This search aimed to find, among 10 crystals that contain barium, one whose elastic constant C44 came within 3.00 GPa of 16.52 GPa. Each candidate was calculated in turn with MACE-MPA-0 using MACE 0.3.16. Earlier calculations had provided the mean nearest-neighbour distance for every candidate. These values are given in the following table.

| candidate | mean nearest-neighbour distance (Å) |
|---|---|
| Ba2MnNiO6 (P4/mmm) | 2.139 |
| Ba3ZrPb2O9 (P-3m1) | 2.317 |
| Ba2SrRuO6 (R-3) | 2.157 |
| Ba3ZrSn2O9 (P4/mmm) | 2.269 |
| Ba3Zr2TaO9 (P4/mmm) | 2.265 |
| BaHfAl2O6 (P4/mmm) | 2.017 |
| BaSnSeO2 (P4/mmm) | 2.467 |
| BaPbP (P-6m2) | 3.101 |
| Ba2TiTaO6 (P4/mmm) | 2.186 |
| Ba3GaO (Pm-3m) | 2.962 |

For crystals that contain barium, a larger mean nearest-neighbour distance had mostly coincided with a lower elastic constant C44 in earlier results, so candidates were selected with this in mind.

1. For the first candidate, Ba3Zr2TaO9, the calculation gave an elastic constant C44 of 72.38 GPa.
2. Since the result was too high, the next candidate was chosen with a larger mean nearest-neighbour distance. This was Ba3GaO (2.962 Å), which gave 16.76 GPa.

The search therefore ended with this crystal, which came within the tolerance of the target.